Task: find the share of Sb replaced by P at which the Debye temperature of YSb (rock salt) reaches 362.91 K, within 8.00 K. Calculations with PET-OMAD-S in UPET answer this. Permitted settings for the runs are 0, 25, 50, 75 and 100 %. Intermediate values are not available.

Starting at 25 % gives 285.57 K. Below target, direction unknown. Next run at 0 %: 261.06 K. That step went the wrong way. At 75 %, on the opposite side, the result is 366.77 K. This is close enough to 362.91 K. The search is complete. By interpolation, the setting for exactly 362.91 K is about 72.6 %.